Finding the biaxial strain in its plane that gives PbCl2 (single layer) a chosen maximum zone-centre phonon frequency without LO shift

We want the maximum zone-centre phonon frequency without LO shift of PbCl2 (single layer) to come to 170 cm⁻¹, within 1 cm⁻¹, and ask which biaxial strain in its plane achieves this. The answer comes from WC calculations in Quantum ESPRESSO. We can carry out runs at 0, +1.5, +3 and +4.5 % and at no other settings.

The search opens with a run at 0 %, which gives 186 cm⁻¹.
An extreme setting was used first, and it produced a value above what we want. The search can only go one way from there. The next run, with +3 %, gives 170 cm⁻¹.
This is within the tolerance, and the search ends here after two runs.